The aim is to find the strain along [111] under uniaxial stress at which Si7Ge (P-43m) has a maximum zone-centre phonon frequency without LO shift of 411.2 cm⁻¹, within 0.8 cm⁻¹. Each run is a MACE-MPA-0 calculation in MACE 0.3.16. No settings other than -2, -1, 0, +1 and +2 % can be run.

At -2 %, the result is 422.1 cm⁻¹. The value from the first run, taken at a range limit, exceeds the target. The search continues on the one open side with -1 %, which gives 416.4 cm⁻¹.

From the last two runs, a linear estimate gives roughly -0.1 %. The closest setting that can be used is 0 %. It yields 410.9 cm⁻¹. This is within the tolerance, and the search ends after three runs.

For reference, the runs described so far, in the order they were made:

| strain (%) | max. phonon at Γ, no LO shift (cm⁻¹) |
|---|---|
| -2 | 422.1 |
| -1 | 416.4 |
| 0 | 410.9 |